For 8 crystals of the CsCl type that contain iron, the task is to find one whose Fermi velocity equals 3.210 ×10⁵ m/s within 0.010 ×10⁵ m/s, by calculating the Fermi velocity of single candidates in VASP 6.6.1 with PBEsol. Known values of the mean atomic mass for all candidates are given in the following table.

| candidate | mean atomic mass (u) |
|---|---|
| MnFe | 55.39 |
| FeRh | 79.38 |
| FePd | 81.13 |
| ZnFe | 60.61 |
| GaFe | 62.78 |
| VFe | 53.39 |
| AlFe | 41.41 |
| FeAg | 81.86 |

In earlier results for crystals of the CsCl type that contain iron, the mean atomic mass and the Fermi velocity mostly move in opposite directions: a higher mean atomic mass goes with a lower Fermi velocity. This trend is used in selecting the next candidate. FeAg was calculated first and yielded 2.675 ×10⁵ m/s. To bring the value up, the next pick had a lower mean atomic mass. It was AlFe, whose mean atomic mass was 41.41 u, and the result was 3.205 ×10⁵ m/s. The value falls within the tolerance, so the search was stopped at this crystal.